## Finding a target density of states near the Fermi level among crystals that contain tantalum

This search goes through 11 crystals that contain tantalum to find a density of states near the Fermi level of 0.453 states/eV per atom, within 0.020 states/eV per atom. We calculate the density of states near the Fermi level with PBEsol in VASP for one crystal at a time. The following table collects the mean nearest-neighbour distance of the candidates, as earlier calculations give it.

| candidate | mean nearest-neighbour distance (Å) |
|---|---|
| TaW2N3 (Amm2) | 2.19 |
| TaNb2CN2 (P3m1) | 2.21 |
| Ta3Ru (P4/mmm) | 2.77 |
| TiTa3NbC5 (R3m) | 2.20 |
| Ba2TaFeO6 (P4/mmm) | 2.13 |
| TiTa2SiC2 (P-3m1) | 2.25 |
| TaNb2C3 (Cm) | 2.25 |
| Ta3Al5W2 (P4/mmm) | 2.77 |
| TaIr2Mo (P4/mmm) | 2.74 |
| TaFe2W (Heusler) | 2.60 |
| Ti3Ta2Co4Cu (P4mm) | 2.56 |

To choose among the candidates, the search uses what earlier results show for crystals that contain tantalum, namely that a larger mean nearest-neighbour distance mostly comes with a higher density of states near the Fermi level. The search starts with TaNb2C3, whose density of states near the Fermi level comes out as 0.807 states/eV per atom. Too high, so we pick a crystal with a smaller mean nearest-neighbour distance, namely TaW2N3 at 2.19 Å. It yields 0.442 states/eV per atom. That matches the target of 0.453 states/eV per atom, and the search stops after two runs.